**Screening crystals that contain silicon for a target band gap**

Which of 9 crystals that contain silicon has a band gap of 2.26 eV, to within 0.09 eV? We calculate the band gap for one candidate at a time, using PBE in Quantum ESPRESSO 7.5. Note for beginners: the structures were not relaxed with the same method. That step was done beforehand with r2SCAN. The following table gives the mean atomic mass of each candidate. These values are already known.

```
candidate	structure	mean atomic mass (u)
ZrSiGe2O8	Cmmm	32.7
ZrTiSi3Ge	C2	49.3
SiGeO4	P-6m2	27.5
HfSi2GeO8	Pmmm	36.3
ZrSiS	P4/nmm	50.5
La3Si2	P4/mbm	94.6
SiGe	zinc blende	50.4
Si2Ge3Pb2C	Pm	87.6
SiGe	I-4m2	50.4
```

Earlier results for crystals that contain silicon show that those with a higher mean atomic mass mostly have a smaller band gap. We use this to guide our choice.

The first candidate is La3Si2. Its band gap comes out as 0.00 eV. That falls short of the target, so we choose a candidate with a lower mean atomic mass, namely SiGe (zinc blende) at 50.4 u. The calculation gives 0.57 eV. Too low. Following the rule of thumb, we move to a lower mean atomic mass and try ZrSiGe2O8 (32.7 u), which gives 2.27 eV. That is close enough to the target of 2.26 eV, so the search ends with this crystal.